This search asks which biaxial strain in the (110) plane gives TiN (rock salt) a mean nearest-neighbour distance of 2.0604 Å, within 0.0030 Å. The calculations are done with PBEsol in Quantum ESPRESSO. Runs can be done at -2, -1, 0, +1 and +2 %, but not at any setting in between or beyond.

At 0 %, the first result is 2.1020 Å.

So far the value is too high. Since stretching a crystal usually moves its atoms apart, the next setting to try is -2 %, which gives 2.0600 Å.

That falls close enough to 2.0604 Å, and the search is done.

If we interpolate between the runs, the value of exactly 2.0604 Å falls at about -1.98 %.